**Setting biaxial strain in the (0001) plane so that AlIn3P4 (R3m) has the wanted volume per atom**

This search concerns AlIn3P4 (R3m): which biaxial strain in the (0001) plane gives a volume per atom of 23.646 Å³, within 0.070 Å³? Each run is a PBEsol calculation in ABINIT. We can only run the calculations at -2, -1, 0, +1 and +2 %.

The search opens with a run at -2 %, which gives 23.441 Å³. The value so far is too low. Since stretching a crystal usually gives it more volume, we move to -1 %, which gives 23.774 Å³. No setting meets the tolerance. The target 23.646 Å³ falls between -2 % and -1 %, two neighbouring settings, and the closer of the two is -1 % at 23.774 Å³. Interpolating linearly between them gives about -1.4 %.